For RbKBrF (Pmmm), the pressure is to be found at which the density comes to 3.80 g/cm³, with a tolerance of 0.02 g/cm³. The runs are done with PBEsol in VASP 6.6.1. The runs are restricted to 0, 1, 2 and 3 GPa.

The first run is made at 0 GPa, and 3.49 g/cm³ is obtained. It is known that pressure raises the density. With the current value too low, the search was therefore moved to 1 GPa, which gave 3.65 g/cm³. From a straight line through the last two results, the target is expected near 1.9 GPa. The run is made at 2 GPa and gives 3.79 g/cm³. Since the tolerance is satisfied, the search stops at this point, after three runs.